Target: a change in volume per atom of -12.6 % for GeSnTe2S2 (Pm), within 0.4 %. To get there, the pressure is changed and each run is calculated in GPAW 26.7.0 with PBE+D3(BJ). Runs can be done only at 1.5, 3, 4.5 and 6 GPa.

The first setting tried is 4.5 GPa, which gives -11.4 %.

Too high so far, and one run does not show which way to go. A second run at 6 GPa gives -13.5 %.

Result: no setting found. The target, -12.6 %, lies between what 4.5 GPa and 6 GPa give. These two are neighbours and both fall outside the tolerance. Of the two, 6 GPa is closer, at -13.5 %. A linear estimate places the target near 5.4 GPa.